Question: which of the 15 crystals that contain aluminium has a longitudinal speed of sound of 5.273 km/s, within 0.100 km/s? I calculate the longitudinal speed of sound with r2SCAN in the unnamed code, one candidate at a time.

The mean nearest-neighbour distance of every candidate is known from earlier calculations. I list them here.

| candidate | mean nearest-neighbour distance (Å) |
|---|---|
| AlP (wurtzite) | 2.370 |
| Al4Rh3Ru (Im-3m) | 2.577 |
| AlIn2N3 (Immm) | 2.166 |
| AlGa3In2N6 (P31m) | 1.949 |
| Al4Ni3Ru (Im-3m) | 2.509 |
| AlGaInP3 (P6_3mc) | 2.396 |
| HfAl2 (P6/mmm) | 2.698 |
| TiAlAg (P3m1) | 2.823 |
| TiAlCuW (F-43m) | 2.670 |
| LaSc2AlO6 (R3) | 2.015 |
| TiAlNi2 (Heusler) | 2.532 |
| Al5Ga3As4P4 (Cm) | 2.365 |
| Al5GaP3N3 (P3m1) | 2.034 |
| Al3PN2 (P3m1) | 1.965 |
| TiAl2Pt (P3m1) | 2.685 |

I go by a trend from earlier results for crystals that contain aluminium: the ones with a larger mean nearest-neighbour distance mostly have a lower longitudinal speed of sound.

For Al3PN2, the first candidate, the longitudinal speed of sound is 9.010 km/s. That is above the target. I move to a larger mean nearest-neighbour distance and take TiAlAg (2.823 Å), which gives 5.254 km/s. That is the one. I stop here.